Here's the question: at which biaxial strain in the (001) plane does the density of AlGa3SbAs2P (Pm) reach 4.765 g/cm³, to within 0.010 g/cm³? We answer it with PET-MAD-S 1.6+D3(BJ) calculations in UPET. Here the choice is fixed in advance: a run is possible at -1.5, -0.75, 0, +0.75 and +1.5 % and at no other setting.

Our first run is at 0 %, and it returns 4.824 g/cm³. Here is the reasoning. The value is too high, and stretching a crystal usually lowers its density. Following that, we pick +1.5 % and get 4.718 g/cm³. Put a straight line through the last two results and it crosses the target around +0.83 %. The closest setting on offer is +0.75 %, which gives 4.771 g/cm³. Close enough to 4.765 g/cm³, and the search ends after three runs.

Putting it all together, this table has each run in sequence, first to last.

| strain (%) | density (g/cm³) |
|---|---|
| 0 | 4.824 |
| 1.5 | 4.718 |
| 0.75 | 4.771 |